# Which of the crystals that contain arsenic reaches a given minimum direct gap

Using AM05 in Quantum ESPRESSO, we work through 15 crystals that contain arsenic, one at a time, in search of a minimum direct gap of 0.24 eV within 0.06 eV. A relaxation with PBEsol provides the crystal structures used here. The mean atomic mass of each candidate is already known and appears in the following table.

| candidate | mean atomic mass (u) |
|---|---|
| AsO2 (C2/c) | 36 |
| In4AsP3 (Cm) | 78 |
| Al4Sb3As (P-4m2) | 69 |
| NaAsTeSe (P3m1) | 76 |
| Al2Ga2InAs5 (R3m) | 68 |
| AlIn3As2P2 (Cm) | 73 |
| Li3As (P6_3/mmc) | 24 |
| MgSiAs2 (I-42d) | 51 |
| Al4AsP3 (P-4m2) | 34 |
| AlGa5As6 (Cm) | 69 |
| In3AsP2 (Cm) | 80 |
| CaMg2As2 (P-3m1) | 48 |
| Mg3As2 (P-3m1) | 45 |
| AlInAsP (R3m) | 62 |
| Ga2AsP (P-4m2) | 61 |

Earlier results for crystals that contain arsenic show that those with a higher mean atomic mass mostly have a smaller minimum direct gap. This guides the choice of candidates.

We begin with Mg3As2, which gives 0.88 eV. This is too high, so we turn to a crystal with a higher mean atomic mass: AlInAsP, with 62 u, which gives 0.76 eV. We continue with In4AsP3, whose mean atomic mass is higher at 78 u, because the last result is too high. This yields 0.31 eV. From a linear estimate through the last two results, the target lies at a mean atomic mass of about 80 u. The closest remaining crystal, In3AsP2 (80 u), gives 0.23 eV. The result matches the target within the tolerance, which identifies this crystal as the one sought.